# Control of the minimum direct gap of Al4Bi2O9 (Pbam) by biaxial strain in the (001) plane

Using VASP 6.6.1 with PBEsol, we search for the biaxial strain in the (001) plane that brings the minimum direct gap of Al4Bi2O9 (Pbam) to 2.68 eV within 0.01 eV. The accessible settings are restricted to -1, 0, +1 and +2 %.

The first run, at +1 %, gives 2.73 eV. A second point is needed, as the value is too high and its trend unknown. At -1 %, it is 2.62 eV. From a straight line through the last two points, the target lies near +0.1 %. The run at 0 %, closest to it, yields 2.68 eV. This is within tolerance of the target, and no further runs are needed.